# A crystal with the wanted minimum direct gap among crystals of four elements

The target was a minimum direct gap of 1.717 eV, within 0.050 eV. The candidates were 8 crystals of four elements. I calculated one at a time, with LDA in Quantum ESPRESSO. The structures were relaxed first, with r2SCAN+rVV10. These calculations used them as they were.

Here are the candidates with their known mean atomic masses:

| candidate | structure | mean atomic mass (u) |
|---|---|---|
| MgCdPb2O4 | P4mm | 76.9 |
| Pb4Sb2Te2S5 | R-3m | 114.4 |
| ScGe2SbS5 | P3m1 | 52.5 |
| PdAs6H12O4 | C2/m | 27.5 |
| ZnCdPb2O4 | P4mm | 82.0 |
| Mg2ZnGe3O6 | Pm | 35.7 |
| ScGe2SbTe5 | P3m1 | 105.6 |
| Mg2ZnSn3O6 | Pm | 47.2 |

Earlier results for crystals of four elements show that those with a higher mean atomic mass mostly have a smaller minimum direct gap. I used that to pick the next candidate.

1. I started with Mg2ZnSn3O6, which gave 1.456 eV.
2. That is too low, so I picked a crystal with a lower mean atomic mass: Mg2ZnGe3O6, at 35.7 u. It gave 1.695 eV.

That matches 1.717 eV within the tolerance. This is the one. It took two runs.